We calculate the elastic constant C44 of 12 crystals of space group P4/mmm one after the other with PET-OMat-S in UPET 0.3.1, until a value lies within 4.0 GPa of 89.5 GPa. Values of volume per atom from earlier calculations are available for all candidates and are shown in the following table.

| candidate | volume per atom (Å³) |
|---|---|
| TiAlPt2 | 15.06 |
| Mn4Al5Co | 12.93 |
| LuIn2Pt | 21.30 |
| Ba2VSbO6 | 14.05 |
| CaCdSn2 | 26.30 |
| Zn4As2S | 19.88 |
| TiCoF6 | 15.40 |
| AgAu2Sn | 19.83 |
| Ce2AlFeO6 | 11.37 |
| NbAlC2 | 10.75 |
| Al6Ni3PtRu2 | 13.05 |
| NbInNi2 | 15.46 |

For crystals of space group P4/mmm, earlier results indicate that the elastic constant C44 is mostly lower where the volume per atom is larger. The choice of candidates follows this trend. Candidate 1, NbInNi2, yields 40.6 GPa. Below target, so the search moves to NbAlC2, with a smaller volume per atom (10.75 Å³), and obtains 148.3 GPa. Joining the last two results by a straight line gives a volume per atom of roughly 13.32 Å³. Among those left, Al6Ni3PtRu2 is nearest at 13.05 Å³. It yields 99.3 GPa. A straight line through the last two results puts the target at a volume per atom of about 13.51 Å³. Of the remaining crystals, Ba2VSbO6 comes nearest (14.05 Å³) and gives 89.7 GPa. The search therefore ends: this is the crystal sought.